This entry finds the share of Ga replaced by Mg at which the maximum gap near the Fermi level of GaP (zinc blende) reaches 1.58 eV, within 0.02 eV. Calculations with PBE in VASP supply each value. Only the settings 0, 6.25, 12.5 and 25 % are available for this search.

The initial setting is 25 %, and the result is 1.16 eV. The first result, from a setting at the end of the range, lies below the target. The remaining settings all lie on one side, and the search picks 6.25 % from them. This run returns 1.52 eV. The value moved toward the target without reaching it. A run further on, at 0 %, gives 1.58 eV. This lies within the tolerance, so the search stops here.